Which of 12 crystals that contain oxygen has a density of 9.204 g/cm³, within 0.200 g/cm³? We answer this one candidate at a time. Each calculation uses PBEsol in Quantum ESPRESSO. For every candidate, the mean atomic mass is already known. It is listed below.

```
candidate            mean atomic mass (u)
MgVSbO6 (Cm)                           33
BeMoO4 (I-4)                           28
Li6PIO5 (F-43m)                        22
Ba3Mn2IrO9 (R3m)                       57
HfTiV2O8 (C222)                        38
HfNb2Pb3O9 (Cmmm)                      75
CoO (rock salt)                        37
HgPdPb2O4 (P4/mmm)                     98
Nb2WMoO8 (Pmmm)                        49
MgSnO3 (I4/mcm)                        38
Ba3In2O5F2 (I4/mmm)                    63
Sr2ScNbO6 (Amm2)                       41
```

The choice rests on earlier results for crystals that contain oxygen. There, a higher mean atomic mass mostly comes with a higher density.

CoO is calculated first. Its density is 6.842 g/cm³. The value is too low. We choose Ba3In2O5F2, whose mean atomic mass is higher, at 63 u. It returns 6.375 g/cm³. This result of Ba3In2O5F2 runs against the guide. So the mean atomic mass is not the only thing that counts. We go on with the search. For HgPdPb2O4, chosen for its higher mean atomic mass of 98 u after a result that was too low, the calculation gives 9.180 g/cm³. This crystal is the one we were looking for. The search ends.